We search for the strain along a shortest lattice vector under uniaxial stress that brings the mean nearest-neighbour distance of SnO (single layer) to 2.242 Å, within 0.001 Å, using PBE calculations in GPAW. Runs can be made at 0, +1.2, +2.4 and +4.8 % and at no other settings.

We start at 0 % and obtain 2.249 Å.

With the value of the first run too high at the extreme setting, the search can proceed in one direction only. It continues with +1.2 %, giving 2.242 Å. With the target of 2.242 Å met within tolerance, no further run is needed. The search took two runs.